**A target formation energy among crystals of space group Cm**

We have 11 crystals of space group Cm and want the one whose formation energy is -1.9163 eV/atom, within 0.0700 eV/atom. Each candidate gets its own PBEsol calculation in CP2K, one after another. To start with, this is the volume per atom of each candidate from earlier calculations:

| candidate | volume per atom (Å³) |
|---|---|
| Al2InSbAs2 | 27.2 |
| ZrGe3O8 | 12.1 |
| Au2GeSe3 | 24.2 |
| Ge5Pb3 | 28.5 |
| KPH2SO3 | 14.2 |
| Al5CoCu | 14.3 |
| SiPb2C | 23.9 |
| SbAsTe2S | 27.7 |
| Cd2Cu2SeS3 | 21.7 |
| Ge9Sn2C | 23.1 |
| Ba2SrCdSiGe4 | 26.9 |

Among earlier results for crystals of space group Cm, those with a larger volume per atom mostly have a higher formation energy, so that is what guides the choice here. The first calculation is for SiPb2C, and the result is 0.7206 eV/atom. The value lies above the target. A crystal with a smaller volume per atom should help, so ZrGe3O8 (12.1 Å³) is next, giving -1.9505 eV/atom. That matches the target of -1.9163 eV/atom, so this is the crystal the search was after.